The question is which of 17 crystals of space group R-3m has a mean nearest-neighbour distance of 3.05 Å, within 0.06 Å. The mean nearest-neighbour distance is calculated with optB86b-vdW in VASP 6.6.1, one candidate at a time. Each candidate's mean atomic mass is known beforehand and listed here.

| candidate | mean atomic mass (u) |
|---|---|
| C | 12.0 |
| Ir4SiGe | 144.9 |
| As | 74.9 |
| ZrGeO4 | 38.0 |
| Sc2Te2Se | 84.8 |
| ZrTaC2 | 74.0 |
| GeBi2Te4 | 143.0 |
| Bi3SbS6 | 94.1 |
| Ti4AlMo2Sn | 66.1 |
| CdCN2 | 38.1 |
| W3Mo2 | 148.7 |
| AgRu | 104.5 |
| ScInN2 | 46.9 |
| Sb | 121.8 |
| NaHF2 | 15.5 |
| CoPtO2 | 71.5 |
| Bi2Te2S | 141.0 |

Earlier results for crystals of space group R-3m point to a rule that holds for most of them: a higher mean atomic mass goes with a larger mean nearest-neighbour distance. The candidates were picked on that basis. For Bi3SbS6, the first candidate, the result is 2.75 Å. Below the target. Sb has a higher mean atomic mass, 121.8 u, and gives 2.95 Å. A linear estimate through the last two results puts the mean atomic mass at about 135.6 u. The nearest remaining crystal, Bi2Te2S at 141.0 u, gives 3.03 Å. The target is met by Bi2Te2S, with 3.03 Å, after three runs in total.